Finding the biaxial strain in the (001) plane that gives PtS (P4_2/mmc) the density we want

Our task is to find the biaxial strain in the (001) plane at which PtS (P4_2/mmc) has a density of 10.27 g/cm³, within 0.02 g/cm³. We shall do this by running PBE calculations in VASP. We are limited to a fixed set of settings here, namely -3, -2, -1 and 0 %, so no other values can be chosen.

Starting at 0 %, we obtain 9.92 g/cm³. With the value currently too low, we can use the fact that stretching a crystal usually lowers its density. This points us to -2 %, which gives 10.16 g/cm³. Fitting a straight line to the last two runs puts the target at about -2.9 %. Running at the nearest available setting, -3 %, we obtain 10.28 g/cm³. The result is close enough to the target value of 10.27 g/cm³, so no further runs are needed.

The runs discussed above are collected in the table below, in the order in which they were carried out.

```
strain (%),density (g/cm³)
0,9.92
-2,10.16
-3,10.28
```